**Adjusting biaxial strain in the (0001) plane to reach a set volume per atom in MgTe (wurtzite)**

At which biaxial strain in the (0001) plane would the volume per atom of MgTe (wurtzite) come to 33.34 Å³, within 0.04 Å³? This was determined by r2SCAN calculations in VASP. The workflow allowed runs at -1, -0.5, 0, +0.5 and +1 % and at no other settings.

A first calculation was made at 0 %. The result was 33.72 Å³. The current value was too high, and stretching a crystal usually gives it more volume. Accordingly, −0.5 % was chosen as the next setting. Its run gave 33.52 Å³. A straight line through the last two runs reached the target at about −0.95 %. The nearest setting available was −1 %, which gave 33.32 Å³. This value was accepted as within the tolerance, which ended the search.

The runs are tabulated below in the order in which they were performed.

\begin{tabular}{lr}
\hline
strain (\%) & volume per atom (Å³) \\
\hline
0 & 33.72 \\
-0.5 & 33.52 \\
-1 & 33.32 \\
\hline
\end{tabular}